## The volume per atom of Na2Au2GePb (Cm) as a function of biaxial strain in the (001) plane

This brief looks for the biaxial strain in the (001) plane at which Na2Au2GePb (Cm) has a volume per atom of 24.049 Å³, to within 0.050 Å³. The calculations use PBE and are run with the unnamed code. For reference, the available settings are 0, +1.5, +3 and +4.5 %, and no others.

At 0 %, the first calculation yields 23.708 Å³. So far the result is too low, and stretching a crystal usually gives it more volume. The search therefore continues with +1.5 %, and the value becomes 24.038 Å³. The result meets the target within the tolerance, which ends the search after two runs.